Calculations with PBEsol in VASP were used to find the thickness of a film with (110) faces that brings the work function of Ti4CN3 (P4/mmm) to 2.927 eV within 0.010 eV. Within this data set, the setting takes the values 4.2, 6.3, 8.5 and 10.6 Å only.

The initial calculation at 8.5 Å yields 3.196 eV.

As the value is above the target and its dependence on the setting is not yet known, a further run was made at 6.3 Å, yielding 3.171 eV.

Moving on in the same direction to 4.2 Å gives 2.930 eV.

With this result inside the tolerance, the search is complete. It required three runs.